Determination of the pressure at which Cd2TeSe (P3m1) attains a specified minimum direct gap

Calculations with r2SCAN, carried out in GPAW, were used to determine the pressure at which the minimum direct gap of Cd2TeSe (P3m1) equals 0.726 eV within 0.008 eV. Results exist for the settings 0, 2, 4 and 8 GPa only. Intermediate settings were not computed.

The first run, at 0 GPa, gives 0.673 eV.

A value that is too low at the outermost setting leaves only one direction open. This was the outcome of the first run, and the search continued with 2 GPa, which gave 0.730 eV.

With this result the target of 0.726 eV is met within the tolerance, and the search ends.

An interpolation between the runs places the exact value of 0.726 eV near 1.86 GPa.